### Selection from films with (100) faces by ionisation energy

It was to be found which of 12 films with (100) faces reaches an ionisation energy of 8.473 eV, within 0.100 eV. For this, the candidates were calculated one at a time with revPBE, using GPAW. The calculations were done on structures that had previously been relaxed with PBEsol.

Earlier calculations have already provided the band gap of every candidate. These values are listed here:

```
candidate        crystal structure                   film  band gap (eV)
AlGaS3(100)                   C2/m                 15.1 Å            1.1
GaIn2AsP2(100)                Imm2                  8.2 Å            1.2
BaSrTiO4(100)                 I4mm                  9.8 Å            1.8
Si3GeSn2(100)                 Imm2        8.2 Å, H-capped            1.0
SrBrF(100)                  P4/nmm                  8.4 Å            4.4
Li3Al2GaO6(100)               C2/m                  4.3 Å            2.3
ZrTiO4(100)                   C2/m                 12.1 Å            3.0
TiO2(100)                 P4_2/mnm                  9.2 Å            2.4
SiO2(100)                   rutile                  6.3 Å            4.7
LaBiSe2O(100)               P4/nmm                  8.2 Å            0.8
HfO2(100)                        –  7 Å, O at the surface            3.6
Ga2O3(100)                    C2/m                  6.0 Å            2.3
```

For films with (100) faces, a larger band gap has been found in earlier results to go mostly with a higher ionisation energy. The choice was guided by this.

The first calculation was done for Si3GeSn2(100) and gave an ionisation energy of 4.453 eV.

To bring the result up, SiO2(100) was taken next, as its band gap of 4.7 eV is larger. It gave 8.432 eV.

This crystal is therefore the one that was looked for, and the search was ended there.